### Screening crystals of space group P6_3/mcm by mean nearest-neighbour distance

We search 14 crystals of space group P6_3/mcm for one with a mean nearest-neighbour distance of 2.80 Å within 0.05 Å, calculating the mean nearest-neighbour distance with PBE in CP2K for one candidate at a time. For every candidate, the mean atomic mass is already known and appears in the following table.

```
candidate  mean atomic mass (u)
Zr3W2Si3                     91
La5Pb3                      165
Zr5Ge3                       84
Hf3W2Si3                    123
Hf5CuSn3                    146
Nb5P6                        59
Nb5N6                        50
Hf5GaSn3                    146
La5Sn3                      131
Ti3V2Ge3                     58
Ti3W2Si3                     74
La5Sb3                      132
Rb2CO3                       38
Nb3W2Si3                     91
```

Earlier results for crystals of space group P6_3/mcm show that those with a higher mean atomic mass mostly have a larger mean nearest-neighbour distance, and this trend guides the choice among the candidates.

1. A first calculation for Ti3V2Ge3 gives 2.56 Å.
2. This is too low, so we turn to a crystal with a higher mean atomic mass: Zr5Ge3, with 84 u, gives 2.79 Å.

This crystal is the one sought, and the search ends.